Crystals that contain barium: search for a set minimum direct gap

This search looked for a crystal among 10 crystals that contain barium whose minimum direct gap came to 4.13 eV within 0.20 eV, calculating each candidate in turn with HSE06@PBE in GPAW 26.7.0. Before these calculations, all structures had been relaxed using PBE. The candidates and their known values of mean atomic mass were as follows.

```
candidate     structure  mean atomic mass (u)
BaBeS4           P2_1/c                    46
BaSrO2             R-3m                    64
BaGeF6             R-3m                    40
Ba2ClOF            Cmme                    69
BaHCl            P4/nmm                    58
Ba3HfF10           Pmmm                    56
BaPbAsBr           Pmm2                   125
Ba2Cd2BiAsF2       P4mm                   103
BaZrO2F2            R3m                    50
Ba3SrI4O2            Cm                   104
```

Among crystals that contain barium, a higher mean atomic mass had mostly gone with a smaller minimum direct gap in earlier results, and the candidates were chosen accordingly.

First, BaHCl was calculated, giving 4.58 eV.

The result exceeded the target, and BaSrO2, whose mean atomic mass was 64 u, was chosen for its higher mean atomic mass. It gave 4.20 eV.

This crystal met the tolerance, and the search stopped after two runs.